This entry seeks, among 12 crystals of four elements, one with a formation energy of −0.4850 eV/atom, within 0.1000 eV/atom. The formation energy is calculated for one candidate at a time with LDA in VASP 6.6.1. The table lists the mean nearest-neighbour distance for each candidate, known from earlier calculations.

| candidate | structure | mean nearest-neighbour distance (Å) |
|---|---|---|
| TaMnAlRu | F-43m | 2.60 |
| GaIn2BiO6 | R3 | 2.06 |
| HfSi2SnO8 | Pmmm | 1.83 |
| LiTi2BiO6 | R3 | 1.93 |
| CaMnSO2 | P4/mmm | 2.10 |
| MgZn2CdO4 | I4/mmm | 2.07 |
| Ti2TaPd3Ge3 | Amm2 | 2.52 |
| CaFe2AsP | I4mm | 2.35 |
| FeNi4PdPt2 | Pmmm | 2.51 |
| ZrTiMo2N4 | Pmm2 | 2.13 |
| NiRuSiGe | Pmn2_1 | 2.36 |
| TaGaCd2As4 | Pmm2 | 2.47 |

Among crystals of four elements, a larger mean nearest-neighbour distance has mostly gone with a higher formation energy in earlier results, and the search uses this to choose.

Starting with HfSi2SnO8 gives −2.9325 eV/atom. Since the result falls short of the target, TaGaCd2As4 follows, its mean nearest-neighbour distance being larger at 2.47 Å. The result is 0.0387 eV/atom. Linear estimate: a mean nearest-neighbour distance near 2.36 Å. The closest remaining candidate is NiRuSiGe, at 2.36 Å, with a result of −0.4911 eV/atom. This is the crystal the search was looking for, found after three runs.